This report covers a search for the biaxial strain in the (10-10) plane that gives TaNbC2 (P-6m2) a Fermi velocity of 3.672 ×10⁵ m/s within 0.006 ×10⁵ m/s, based on PBEsol calculations in VASP 6.6.1. Calculations are restricted to the settings 0, +0.75, +1.5 and +2.25 %.

Starting at 0 %, the result is 3.713 ×10⁵ m/s. Setting +1.5 % was chosen next. The first run, at the end of the available range, had given a value above the target, which leaves only settings on one side. The run with +1.5 % gives 3.636 ×10⁵ m/s. Fitting a straight line to the last two results puts the target near +0.80 %. A run at +0.75 %, the nearest available setting, yields 3.676 ×10⁵ m/s. This is within tolerance of the target, and the search ends.

The following table records each of the runs above in the sequence in which they were made.

| strain (%) | mean Fermi velocity (×10⁵ m/s) |
|---|---|
| 0 | 3.713 |
| 1.5 | 3.636 |
| 0.75 | 3.676 |